Using VASP and r2SCAN, the effective electron mass of 10 crystals of three elements is calculated candidate by candidate until one reaches 0.37 mₑ within 0.02 mₑ. The band gap of each candidate is known from earlier calculations and is listed in the table below.

\begin{tabular}{lrr}
\hline
candidate & structure & band gap (eV) \\
\hline
NbInC2 & P6\_3mc & 0.606 \\
AlBiO3 & cubic perovskite & 2.082 \\
Li2TeO4 & Cmcm & 2.831 \\
Cd5Se2S3 & Cm & 1.254 \\
SiGeO4 & Fmmm & 4.824 \\
AlAuSe2 & I-42d & 0.615 \\
InAsO4 & Cmmm & 0.698 \\
Mg4CBr4 & I4/mmm & 1.479 \\
Hf3GeO8 & Pmmm & 2.238 \\
GeSnO4 & P321 & 2.906 \\
\hline
\end{tabular}

Among crystals of three elements, earlier results show that the effective electron mass is mostly larger where the band gap is larger. This rule guides the search.

To start, we take AlAuSe2, which gives 0.09 mₑ.

As the value falls short of the target, the next candidate should have a larger band gap. This is GeSnO4, at 2.906 eV, which gives 0.44 mₑ.

Drawing a straight line through the last two points suggests a band gap of roughly 2.448 eV. We take Hf3GeO8, with 2.238 eV, and obtain 0.37 mₑ.

Since this crystal meets the target, the search is complete after three runs.